## Search among films with (11-20) faces for a target ionisation energy

Among 8 films with (11-20) faces, the search looks for an ionisation energy of 5.12 eV, allowing 0.04 eV. Each candidate is calculated separately with HSE06 in VASP. The geometries had been relaxed with PBE before the present calculations.

Each candidate has a band gap from earlier calculations. These are listed below.

| candidate | crystal structure | film | band gap (eV) |
|---|---|---|---|
| Al2AsP(11-20) | P3m1 | 7.9 Å | 2.51 |
| LiMgH3(11-20) | R3c | 7.4 Å | 3.96 |
| K4ZnP2(11-20) | R-3m | 5.7 Å | 0.98 |
| AlInP2(11-20) | R3m | 16.2 Å | 1.91 |
| Ga2SbAs(11-20) | P3m1 | 10.6 Å | 1.30 |
| InBPN(11-20) | R3m | 6.8 Å | 1.24 |
| AlGa2SbAs2(11-20) | P3m1 | 4.2 Å | 2.18 |
| SrSb2O6(11-20) | P-31m | 10.7 Å | 3.58 |

The choice of the next candidate follows a trend from earlier results for films with (11-20) faces: where the band gap is larger, the ionisation energy is mostly higher as well.

Run 1: AlGa2SbAs2(11-20), with an ionisation energy of 5.64 eV. Too high. A crystal with a smaller band gap is chosen, AlInP2(11-20) (1.91 eV), and gives 5.80 eV. The result for AlInP2(11-20) runs against the expected trend. The band gap does not fully determine the outcome. Further candidates follow. Since the value is above the target, the search moves to a smaller band gap. Ga2SbAs(11-20), at 1.30 eV, yields 5.14 eV. This matches 5.12 eV within the tolerance. The search ends here.